## Selecting among crystals of 5 elements a crystal with a chosen longitudinal speed of sound

We wish to identify which of 12 crystals of 5 elements comes within 0.10 km/s of a longitudinal speed of sound of 4.12 km/s. Each candidate is calculated separately in UPET with PET-OMat-S. We start from earlier calculations, which provide the volume per atom of each candidate. The following table summarizes them.

| candidate | volume per atom (Å³) |
|---|---|
| Zn3SiGe2C3S3 (P31m) | 15.13 |
| AlIn4BAs5P (Cm) | 25.03 |
| Al4Ga2Sb3AsP2 (Pm) | 25.75 |
| Al2In2SbAs2P (Cmmm) | 22.00 |
| Mg7Zn2CdSe4S6 (P1) | 24.18 |
| Ag2HgSnSe2S2 (C2) | 27.16 |
| MnCuAgSnSe4 (I-4) | 25.78 |
| Y2Re4SiGeC2 (Amm2) | 16.01 |
| Mg4CoNiIr10B4 (P4/m) | 12.91 |
| ZrHfTaNbO8 (Cmm2) | 12.63 |
| ZrHfTi2Si4Ge4 (P2) | 16.32 |
| MgAg2HgAs2S6 (P1) | 23.15 |

For crystals of 5 elements, earlier results suggest a simple rule: where the volume per atom is larger, the longitudinal speed of sound is mostly lower. We let this rule guide the search. To begin with, we calculate MnCuAgSnSe4 and find a longitudinal speed of sound of 3.65 km/s. The result falls short of the target. Following the rule of thumb, we move to a smaller volume per atom and calculate MgAg2HgAs2S6, whose volume per atom is 23.15 Å³. The result is 3.13 km/s. Against our expectation, MgAg2HgAs2S6 takes us further from the target. Evidently the volume per atom does not determine the result on its own. Since the value is too low, the next candidate should have a smaller volume per atom. We take ZrHfTi2Si4Ge4 (16.32 Å³) and find 5.91 km/s. Assuming a straight line through the two most recent points, the target should correspond to a volume per atom of about 20.72 Å³. We therefore calculate Al2In2SbAs2P, whose volume per atom of 22.00 Å³ is closest, and obtain 4.08 km/s. This is the crystal we were looking for, and the search ends here after four runs.